Given 14 crystals of space group P-62m, we look for one whose longitudinal speed of sound equals 8.24 km/s within 0.10 km/s, calculating candidates one by one with PET-OMAD-S in UPET. The table lists the mean nearest-neighbour distance of every candidate, taken from earlier calculations.

```json
[
  {"candidate": "NbMoSi", "mean nearest-neighbour distance (Å)": 2.55},
  {"candidate": "PdWGe", "mean nearest-neighbour distance (Å)": 2.48},
  {"candidate": "Ta6Si2B", "mean nearest-neighbour distance (Å)": 2.54},
  {"candidate": "TaV5N6", "mean nearest-neighbour distance (Å)": 2.04},
  {"candidate": "NaLi5", "mean nearest-neighbour distance (Å)": 3.14},
  {"candidate": "Rh5Mo", "mean nearest-neighbour distance (Å)": 2.66},
  {"candidate": "Na2Nb3TeS6", "mean nearest-neighbour distance (Å)": 2.52},
  {"candidate": "Mg6Se5S", "mean nearest-neighbour distance (Å)": 2.67},
  {"candidate": "SrP", "mean nearest-neighbour distance (Å)": 2.67},
  {"candidate": "Ti6Ga2B", "mean nearest-neighbour distance (Å)": 2.51},
  {"candidate": "Pd5Mo", "mean nearest-neighbour distance (Å)": 2.71},
  {"candidate": "YAgSn", "mean nearest-neighbour distance (Å)": 2.91},
  {"candidate": "CaInGe", "mean nearest-neighbour distance (Å)": 2.90},
  {"candidate": "SrAs", "mean nearest-neighbour distance (Å)": 2.84}
]
```

The choice is guided by a trend seen in earlier results for crystals of space group P-62m: a larger mean nearest-neighbour distance mostly comes with a lower longitudinal speed of sound. We begin with Ti6Ga2B and obtain 6.34 km/s. This is too low, so a crystal with a smaller mean nearest-neighbour distance is tried next: TaV5N6, whose mean nearest-neighbour distance is 2.04 Å. It gives 8.29 km/s. This crystal is the one sought, and the search ends.